A step-by-step search among chlorine-doped crystals for a target substitution energy

Our task is to find a crystal. It should have a substitution energy of 0.9 eV, within 0.2 eV. The candidates are 12 chlorine-doped crystals, and we calculate them one by one with r2SCAN in VASP.

For each candidate, the change in volume per atom has been calculated before. These values are collected below.

```
candidate   crystal structure                      defect  change in volume (%)
TiWC2                    R-3m  Cl-doped, cell of 52 atoms                 2.733
Zr3HfSi4S4               I4mm  Cl-doped, cell of 24 atoms                 0.440
Ta2NbN3                  Amm2  Cl-doped, cell of 30 atoms                 2.882
LaTi2BiO6                 R32  Cl-doped, cell of 30 atoms                 5.620
Cd2HgSe3                I-4m2  Cl-doped, cell of 30 atoms                 1.329
Na4SeSO8                 F222  Cl-doped, cell of 28 atoms                 7.820
ZnCd4Se2S3                R3m  Cl-doped, cell of 30 atoms                 2.182
AlN                  wurtzite  Cl-doped, cell of 72 atoms                 2.361
LiBO2                  P2_1/c  Cl-doped, cell of 32 atoms                 7.526
PbSe                rock salt  Cl-doped, cell of 32 atoms                 0.304
Na2Zn2O3             P4_32_12  Cl-doped, cell of 28 atoms                 7.072
CaCrF4                 I4/mcm  Cl-doped, cell of 24 atoms                 4.961
```

We can use earlier results for chlorine-doped crystals. In these, a larger change in volume per atom usually comes with a higher substitution energy. So the change in volume per atom helps us choose.

1. The first candidate is Cl-doped Ta2NbN3. Its substitution energy comes out as 5.6 eV.
2. This result is too high. So we pick a crystal with a smaller change in volume per atom. We choose Cl-doped PbSe, whose change in volume per atom is 0.304 %. It gives -0.1 eV.
3. A straight line through the last two results puts the target at a change in volume per atom of about 0.756 %. Of the remaining candidates, Cl-doped Zr3HfSi4S4 comes nearest (0.440 %), and it gives 0.8 eV.

That is a match. The crystal meets the target of 0.9 eV, and the search ends after three runs.